We calculate the density of TaSe2 (CdI2 type) with PBE+D3(BJ) in VASP 6.6.1 at several values of the biaxial strain in the (0001) plane until it equals 9.013 g/cm³ within 0.010 g/cm³. The calculations can be run at -2.25, -1.5, -0.75 and 0 % and at no other setting.

A first run at 0 % yields 8.918 g/cm³.

So far the value is too low, and stretching a crystal usually lowers its density. This points to -0.75 %, giving 9.015 g/cm³.

The target of 9.013 g/cm³ is met within the tolerance, and the search stops here.

Interpolated, the value 9.013 g/cm³ itself lies at about -0.735 %.